## Progress on adjusting share of Si replaced by Ge to bring the lattice parameter a of Si3Sn (R3m) to a target value

The question for Si3Sn (R3m) is at which share of Si replaced by Ge its lattice parameter a reaches 4.1451 Å, within 0.0090 Å. We answer it with PBE calculations in VASP. The available settings are 0, 33.3, 66.7 and 100 %, and any answer must come from this list.

At 66.7 %, the starting point, the result is 4.1723 Å. The value is above the target. With only one point we cannot yet see the direction, so the next run was at 0 %, giving 4.0704 Å. From a linear estimate through the last two points, the target lies near 49 %. We ran the closest available setting, 33.3 %, and obtained 4.1275 Å. We stopped here with no setting inside the tolerance. The results for 33.3 % and 66.7 %, two neighbouring settings, lie on either side of 4.1451 Å. The closest is 33.3 % with 4.1275 Å, and a straight line between the two points reaches the target near 46 %.